Which of 13 films with (110) faces has an electron affinity of 3.276 eV, within 0.100 eV? I calculated the electron affinity with r2SCAN in VASP, one candidate at a time. For the structures I relied on a prior relaxation with PBEsol.

The following table shows, for every candidate, the band gap known from earlier calculations.

```
candidate     crystal structure                     film  band gap (eV)
SnC(110)            zinc blende          5.3 Å, H-capped           2.58
GaSb(110)           zinc blende                   13.0 Å           0.65
NaC(110)               I4_1/acd                   11.8 Å           3.50
Y2Sc3N5(110)             I4/mmm                    4.7 Å           0.86
PtSnTe4(110)                  –  11 Å, Pt at the surface           0.16
KCl(110)                      –    9 Å, K at the surface           5.22
NaBr(110)             rock salt                    4.2 Å           4.69
GeSn(110)           zinc blende          4.3 Å, H-capped           1.82
BaTe(110)             rock salt                   19.7 Å           1.54
InTe(110)                  C2/m                   16.6 Å           0.33
HgSe(110)                     –   9 Å, Se at the surface           0.80
ZnS(110)            zinc blende                    9.5 Å           3.00
GaP(110)            zinc blende                   11.5 Å           1.38
```

I relied on a trend seen in earlier results for films with (110) faces: where the band gap is larger, the electron affinity mostly falls.

For the first candidate, SnC(110), the electron affinity is 2.252 eV.

The result lies below the target, so the next candidate was GaP(110), with a smaller band gap of 1.38 eV. Its result is 4.182 eV.

The linear estimate from the last two results is a band gap of about 1.94 eV. Among the remaining crystals, GeSn(110) with 1.82 eV is nearest, and its result is 3.215 eV.

I therefore take this crystal as the answer to the search, after three runs in total.